**SrMg2As2 (P-3m1): setting the minimum direct gap by thickness of a film with (10-11) faces**

For SrMg2As2 (P-3m1), the question is which thickness of a film with (10-11) faces gives a minimum direct gap of 1.492 eV, to within 0.005 eV. It is answered with LDA calculations in SIESTA 5.4.2. Before the calculations, the structures were relaxed using HSE06. Only the following settings can be calculated: 6.8, 10.1, 13.5 and 16.9 Å.

The search starts at 16.9 Å, which gives 1.477 eV.

An extreme setting was tried first and gave too low a value. The remaining options all lie on one side, so 13.5 Å comes next: 1.490 eV.

This is within the tolerance, so the search ends.